Among 8 crystals that contain sulfur, we looked for one with an effective electron mass of 0.281 mₑ, within 0.020 mₑ. The effective electron mass was calculated with RPBE+D3 in VASP, candidate by candidate.

The table shows the band gap of the candidates, as found in earlier calculations.

```
candidate   structure  band gap (eV)
Al4SeS3         P-3m1            1.4
Bi2TeSeS           Pm            0.6
Al4SeS3         P-6m2            1.4
MgZn2CdS4          Pm            2.1
Ag3Bi2SbS6      P-3m1            0.3
Bi2SeS2          P2/m            0.6
In2SeS         Pmn2_1            1.0
AlGaIn2S6       P-6m2            0.3
```

The choice followed earlier results for crystals that contain sulfur. In these, the effective electron mass was mostly larger where the band gap was larger.

A first calculation on AlGaIn2S6 gave an effective electron mass of 0.085 mₑ. That was too low. So a crystal with a larger band gap came next: In2SeS, with 1.0 eV. It gave 0.273 mₑ. The crystal matched the target. We stopped here.